Using PBEsol in GPAW, we look for the pressure that brings the density of ZnF2 (rutile) to 5.38 g/cm³, within 0.02 g/cm³. Keep in mind that the settings are fixed in advance. Only 0, 3, 6, 9 and 12 GPa can be used.

As a starting point, we take 0 GPa. The result is 4.93 g/cm³. At this point the value is too low. It is known that pressure raises the density, so the search moves to 6 GPa. The result there is 5.17 g/cm³.

From the last two runs, a linear estimate gives about 11.2 GPa. The run at 12 GPa, the nearest setting available, yields 5.38 g/cm³. This is within the tolerance, so the search ends after three runs.